This brief searches 9 crystals that contain gallium for a minimum direct gap of 0.668 eV within 0.080 eV. Candidates are calculated one by one with optB88-vdW in CP2K 2026.2.

The candidates are listed below with their mean atomic mass, which is already known.

```
candidate    structure  mean atomic mass (u)
GaBPN            P-6m2                 31.38
GaAlN2            P3m1                 31.18
AlGa4N5          I-4m2                 37.59
AlGa4P5          I-4m2                 46.07
GaInS2          P6_3mc                 62.17
GaN           wurtzite                 41.87
Al3Ga3As4P2         Cm                 54.31
LiGaS2           I-42d                 35.20
GaInSe2          P-3m1                 85.62
```

Earlier results for crystals that contain gallium show that those with a higher mean atomic mass mostly have a smaller minimum direct gap, which guides the choice.

The first candidate is AlGa4P5, with a minimum direct gap of 1.571 eV. As the value is above the target, GaInS2 is chosen next for its higher mean atomic mass of 62.17 u. It yields 0.697 eV. The result is close enough to the target, and the search among crystals stops here.